For 13 crystals of four elements, the formation energy is computed one by one with MACE-MPA-0+D3(BJ) using MACE 0.3.16, until a value of -0.8344 eV/atom within 0.1000 eV/atom is found.

Earlier calculations have given the volume per atom for every candidate. These values are collected below.

\begin{tabular}{lrr}
\hline
candidate & structure & volume per atom (Å³) \\
\hline
In6SbAsP4 & Cm & 27.5 \\
Mg2ZrSnO6 & I4/m & 12.4 \\
Na2ZnSnO4 & C222\_1 & 15.0 \\
NaAl2AgSe4 & I-4 & 24.9 \\
ScAlCdO4 & R3m & 12.4 \\
Na2CaZrO4 & P-1 & 13.0 \\
MgZnCd2S4 & Cm & 23.0 \\
HfSiSnO6 & P2 & 19.9 \\
Ba2TiPbO6 & Amm2 & 14.8 \\
Be2SiGeAs4 & I-4 & 19.1 \\
Mg4HfSnO8 & P2/m & 11.4 \\
Cs2Zn3TeN2 & P6/mmm & 28.9 \\
MgZnGa4O8 & F-43m & 10.6 \\
\hline
\end{tabular}

The choice is guided by earlier results for crystals of four elements, in which the formation energy is mostly higher where the volume per atom is larger. The first crystal calculated is Cs2Zn3TeN2, with a formation energy of -0.1270 eV/atom. Too high a value calls for a smaller volume per atom, and NaAl2AgSe4, with 24.9 Å³, is calculated next, yielding -0.8070 eV/atom. This crystal is accordingly taken as the one that was looked for, and no further crystals are examined.